Search over share of Al replaced by Ga for the volume per atom of Al2O3 (C2/m)

Target: volume per atom of Al2O3 (C2/m) at 10.178 Å³ ± 0.070 Å³. Variable: share of Al replaced by Ga. Method PBE, program VASP 6.6.1. Runs are available only at 0, 25, 50, 75 and 100 %.

Run 1, at 100 %: 11.003 Å³.

Result of the first run is above the target. That run already sat at the limit of the range, so the search can only move one way. 50 % gives 10.203 Å³. Result 10.203 Å³ at 50 %, within tolerance. Search ends.